Screening of crystals that contain potassium for a target band gap

It was to be determined which of 9 crystals that contain potassium has a band gap of 1.4 eV within 0.2 eV. Candidates were calculated one after the other using SIESTA at the optB88-vdW level. For each candidate, the formation energy was determined in earlier calculations. These values are listed in the following table.

| candidate | formation energy (eV/atom) |
|---|---|
| K2MgF4 (I4/mmm) | -3.59 |
| K2SrTa2O7 (I4/mmm) | -3.16 |
| K2MgI4 (I4/mmm) | -1.81 |
| KCuCl3 (cubic perovskite) | -1.39 |
| KLaHf2O6 (Pmm2) | -3.74 |
| KH2N (P4_2/ncm) | -0.55 |
| K5Br2Cl3 (Immm) | -2.27 |
| K4Bi2O5 (Amm2) | -1.50 |
| KBi2 (cubic Laves) | -0.36 |

Since, for crystals that contain potassium, a higher formation energy has mostly been accompanied by a smaller band gap in earlier results, candidates are chosen with this in view.

For K4Bi2O5, calculated first, the result was 0.0 eV.

Since the last result was too low, a candidate with a lower formation energy was taken. For K5Br2Cl3 (-2.27 eV/atom), 4.7 eV was obtained.

A linear estimate from the last two results indicated a formation energy of about -1.73 eV/atom. The nearest remaining candidate, K2MgI4 (-1.81 eV/atom), yielded 2.3 eV.

The search was ended without a match. From the results obtained so far and the rule by which the search was guided, the formation energy of the wanted crystal is expected to lie between -1.81 eV/atom and -1.50 eV/atom, but none of the untried candidates falls in that interval. The closest result was obtained for K2MgI4, with 2.3 eV.